Among 9 crystals that contain tungsten, which one has a maximum zone-centre phonon frequency without LO shift of 394 cm⁻¹, within 20 cm⁻¹? To answer this, we calculate the maximum zone-centre phonon frequency without LO shift with PET-OMat-S in UPET 0.3.1, one candidate after another.

Earlier calculations give the volume per atom for every candidate. The following table lists them.

| candidate | structure | volume per atom (Å³) |
|---|---|---|
| WSi2 | I4/mmm | 13.67 |
| NbWMo2 | Cmmm | 16.45 |
| TaW2N3 | P-6m2 | 10.58 |
| AlWCN | P3m1 | 11.94 |
| Al10WMo | P312 | 15.39 |
| CoNi2WSi8 | P4mm | 13.75 |
| ReW2O9 | P4/mmm | 14.13 |
| TiTaWC3 | I4mm | 10.66 |
| RuWO5 | Pmma | 11.82 |

We draw on earlier results for crystals that contain tungsten. In these, a larger volume per atom usually comes with a lower maximum zone-centre phonon frequency without LO shift. The search is guided accordingly.

We begin with WSi2. The result is 434 cm⁻¹.

This is too high. The next candidate should have a larger volume per atom. We take ReW2O9, with a volume per atom of 14.13 Å³. It gives 907 cm⁻¹.

The result for ReW2O9 moved away from the target, against the rule of thumb. The volume per atom is not all that counts. The search continues. A crystal with a larger volume per atom was needed after this high value, and NbWMo2, at 16.45 Å³, was calculated, giving 244 cm⁻¹.

A straight line through the last two results puts the target at a volume per atom of about 15.93 Å³. Of the remaining candidates, Al10WMo comes nearest, at 15.39 Å³. It gives 392 cm⁻¹.

The result matches the target of 394 cm⁻¹. This crystal is the one sought.